The task is to find which of 14 crystals of space group I4/mmm has a Young's modulus of 196 GPa, within 8 GPa. The Young's modulus is calculated for one candidate at a time, with MACE-MPA-0 in MACE.

For each candidate, the mean nearest-neighbour distance is known from previous calculations. The table collects these values.

```
candidate,mean nearest-neighbour distance (Å)
Cr4Fe3RuN2,2.03
Al3Fe2,2.44
FeNi4Pt3,2.62
Cs2Rb2Br2O,2.98
Ba2TiTe4,2.97
NiCu2Ru,2.57
Ta3Nb3Co4Cu2,2.68
Ga2InC2,2.23
CoPd8,2.73
Co2Cu2Ru,2.50
HfAl8Co4,2.52
TaNi2Si2,2.35
Fe12PdPt3,2.63
Ba4TiRuSn2O12,2.20
```

The candidates are crystals of space group I4/mmm. For such crystals of space group I4/mmm, earlier results link a larger mean nearest-neighbour distance with a lower Young's modulus in most cases. The choice relies on this link. The first candidate is Ta3Nb3Co4Cu2. Its Young's modulus comes out at 138 GPa. Too low. The next pick is Co2Cu2Ru, whose mean nearest-neighbour distance is smaller, at 2.50 Å. The result is 195 GPa. This crystal is the one sought. The search ends.